At which biaxial strain in the (0001) plane does the volume per atom of TiMoSeS3 (P3m1) come to 19.491 Å³, within 0.030 Å³? We answer this with rev-vdW-DF2 calculations in VASP. The settings we can compute are limited to -0.75, 0, +0.75 and +1.5 %.

At −0.75 %, the first run gives 18.796 Å³. With the value too low at this point, the physics helps: stretching a crystal usually gives it more volume. Following that, the next setting is +0.75 %, which gave 19.245 Å³. Drawing a straight line through the last two results puts the target at about +1.57 %. We run at +1.5 %, the closest setting available, and get 19.472 Å³. That is within the tolerance, so the search stops here.